Goal: a transverse strain of -0.36 % for IrMo (Pmma), within 0.08 %, by choosing the strain along [010] under uniaxial stress. Method: SevenNet-0, run in SevenNet. Runs are available only at -2, -1, +1 and +2 %.

The starting point is +2 %. There the value is -0.82 %.

At this point the value is too low. A known fact helps here: a crystal that is stretched in one direction usually shrinks across it. It points the search toward +1 %. The value for +1 % is -0.41 %.

The result is close enough to -0.36 %. The search is complete after two runs.